Finding the strain along [0001] under uniaxial stress that gives KAgMo2C2 (P-6m2) a chosen density

For KAgMo2C2 (P-6m2), the density should reach 6.40 g/cm³, within 0.01 g/cm³. The strain along [0001] under uniaxial stress needed is found with PBE in GPAW 26.7.0. Calculations are available only at -1.5, -0.75, 0, +0.75 and +1.5 %.

The first result, at 0 %, is 6.37 g/cm³. The value so far is too low. Since stretching a crystal usually lowers its density, the next setting is -0.75 %, which gives 6.40 g/cm³. That lies close enough to the target of 6.40 g/cm³, and the search stops here.